### Mg2Mn2N (P4/mmm): setting the volume per atom by strain along [100] under uniaxial stress

Using VASP with PBE, runs for Mg2Mn2N (P4/mmm) at different values of strain along [100] under uniaxial stress are made until the volume per atom comes within 0.01 Å³ of 13.96 Å³. Only 0, +0.5, +1 and +1.5 % are available as settings for the runs.

Run 1, at 0 %, comes out at 13.82 Å³. With the value too low and the fact that stretching a crystal usually gives it more volume, +1 % is the next setting to run. It yields 13.91 Å³. The target should fall at about +1.56 %, going by a straight line through the last two runs. +1.5 % is the nearest available choice and gives 13.96 Å³. Close enough to 13.96 Å³. Done after three runs.